## Al5Mo (P6_322): uniaxial stress against strain along [0001] under uniaxial stress

For Al5Mo (P6_322), the uniaxial stress should be 4.8 GPa, within 0.5 GPa. Which strain along [0001] under uniaxial stress gives this? PET-OMat-S calculations in UPET 0.3.1 are used to find out. We can run the calculation at -2, -1, +1 and +2 % only.

Start at +1 %. The result is 2.4 GPa.

At this point the value is too low. The next setting follows from a known fact: more stretching needs more tensile stress. So we take +2 %. This gives 5.0 GPa. This meets the target 4.8 GPa. No further runs are needed.